## The biaxial strain in the (11-20) plane at which GeSnTe2 (R-3m) attains a prescribed in-plane stress

This search seeks the biaxial strain in the (11-20) plane for which the in-plane stress of GeSnTe2 (R-3m) equals -2.45 GPa within 0.20 GPa. All runs are PBEsol calculations in the unnamed plane-wave code. Only the settings -2, -1, +1 and +2 % are available for calculation.

At +2 %, the first run yields 2.03 GPa. The last result was too high. The relevant physical fact is that more stretching needs more tensile stress. Accordingly, -1 % was chosen next. This run gave -1.16 GPa. A linear estimate from the last two runs places the target near -2.2 %. The run at -2 %, the nearest available setting, gives -2.35 GPa. The target is met within the tolerance. The search ends with this run.